The maximum zone-centre phonon frequency without LO shift of 11 crystals with the Heusler structure is calculated one by one with PBEsol in VASP until one comes within 8.00 cm⁻¹ of 248.05 cm⁻¹. For each candidate, the mean nearest-neighbour distance is already known from earlier calculations and is given below.

```
candidate  mean nearest-neighbour distance (Å)
AlGaCo2                                  2.451
Li2CdSi                                  2.709
NbAlOs2                                  2.672
MnBe2Co                                  2.272
NbAgRu2                                  2.695
Cs2BrF                                   3.473
TiInCu2                                  2.670
MgIr2Ge                                  2.633
LiRuPb2                                  2.900
Li2InSn                                  2.914
LuTlCu2                                  2.810
```

Since earlier results for crystals with the Heusler structure show that those with a larger mean nearest-neighbour distance mostly have a lower maximum zone-centre phonon frequency without LO shift, the mean nearest-neighbour distance of each candidate offered a guide to where its maximum zone-centre phonon frequency without LO shift would lie.

Li2CdSi is calculated first. Its maximum zone-centre phonon frequency without LO shift is 362.59 cm⁻¹.

The result lies above the target. The next candidate therefore has a larger mean nearest-neighbour distance: Li2InSn, at 2.914 Å, which gives 294.03 cm⁻¹.

With the value too high, a candidate with a larger mean nearest-neighbour distance follows. Cs2BrF, whose mean nearest-neighbour distance is 3.473 Å, gives 108.21 cm⁻¹.

Taken together, the results so far and the rule that guided the search place the mean nearest-neighbour distance of the wanted crystal between 2.914 Å and 3.473 Å. None of the candidates still untried falls within that interval, so the search ends here after three runs. The closest result was that of Li2InSn, at 294.03 cm⁻¹.